### Locating a chosen electron affinity among films that contain antimony

Among 11 films that contain antimony, we seek one with an electron affinity of 3.799 eV within 0.040 eV. The calculations use r2SCAN as implemented in VASP, one candidate at a time.

Previous calculations provide the band gap for all candidates. The table below collects them.

| candidate | crystal structure | film | band gap (eV) |
|---|---|---|---|
| SrHfSb2(11-20) | R-3m | 8.4 Å | 0.4 |
| In3Sb2As(010) | Imm2 | 13.5 Å | 0.6 |
| InBSb2(11-20) | P3m1 | 6.1 Å | 0.2 |
| Al3BiSbAs(11-20) | P3m1 | 6.4 Å | 0.3 |
| Ga5Sb3As2(100) | Imm2 | 8.4 Å | 1.0 |
| GaIn2SbAs2(010) | Cm | 4.3 Å | 1.6 |
| GaIn2Sb3(100) | Imm2 | 6.8 Å | 0.4 |
| Sb2O3(001) | Pccn | 8.1 Å | 2.3 |
| GaInSb2(11-20) | R3m | 4.5 Å | 1.3 |
| Ga3In2SbAs4(11-20) | R3m | 8.4 Å | 1.3 |
| Ge2BiSbTe5(010) | Cm | 9.1 Å | 0.2 |

The choice of candidates follows a trend in earlier results for films that contain antimony. There, a larger band gap mostly comes with a smaller electron affinity.

1. We compute In3Sb2As(010) first and obtain 4.223 eV.
2. Since the value is above the target, we try GaInSb2(11-20), with a larger band gap of 1.3 eV. This gives 3.779 eV.

It matches 3.799 eV within the tolerance. The search ends after two runs.